The task is to pick, from 12 crystals of space group I4/mcm, the one whose transverse speed of sound is 2.820 km/s within 0.070 km/s. We work through the candidates one by one, using MACE-MPA-0 in MACE. We already have the mean atomic mass for all the candidates, as listed here.

| candidate | mean atomic mass (u) |
|---|---|
| NiMo2 | 84 |
| Ba3AlO5 | 58 |
| RbInS2 | 66 |
| Mg2Ni | 36 |
| In2Ni | 96 |
| Sr3TiO5 | 43 |
| Ga2Ge | 71 |
| KInS2 | 55 |
| SrSbNO2 | 51 |
| CsInS2 | 78 |
| Ca3TiO5 | 28 |
| Nb2Ni | 82 |

Earlier results for crystals of space group I4/mcm show that those with a higher mean atomic mass mostly have a lower transverse speed of sound. We can use this to guide our choice.

First up is Ba3AlO5, for which we obtain 1.763 km/s. Too low. The next candidate should have a lower mean atomic mass, so we take Ca3TiO5, at 28 u, and get 3.393 km/s. If the mean atomic mass and the result were linked by a straight line, the target would sit at about 39 u. We choose Mg2Ni, whose mean atomic mass of 36 u is closest, and get 2.779 km/s. This crystal matches the target closely enough, and the search is complete.